We search for the biaxial strain in the (100) plane at which the density of W3N8 (Cmmm) reaches 8.023 g/cm³ within 0.010 g/cm³, using PBE calculations in VASP. The available settings are limited to -1, -0.5, 0, +0.5 and +1 %.

The first run, at 0 %, gives 8.138 g/cm³. So far the result is too high. From physics, stretching a crystal usually lowers its density. This points to +1 %, and the run gives 8.028 g/cm³. This value is within the tolerance, which ends the search.